Finding the biaxial strain in the (001) plane that brings CoCuTe4 (P2_1/c) to a chosen volume per atom

We look for the biaxial strain in the (001) plane that brings the volume per atom of CoCuTe4 (P2_1/c) to 22.469 Å³, within 0.060 Å³, using PET-OMAD-S calculations in UPET. Only the settings -1.5, 0, +1.5 and +3 % are available for calculation.

A first calculation at 0 % yields 21.614 Å³. So far the result is too low, and physics points the way: stretching a crystal usually gives it more volume. The search therefore tries +1.5 % and obtains 22.028 Å³.

Drawing a straight line through the two latest points puts the target near +3.1 %. At +3 %, the nearest setting we can use, the value is 22.496 Å³. The value falls inside the tolerance around the target, which ends the search after three runs.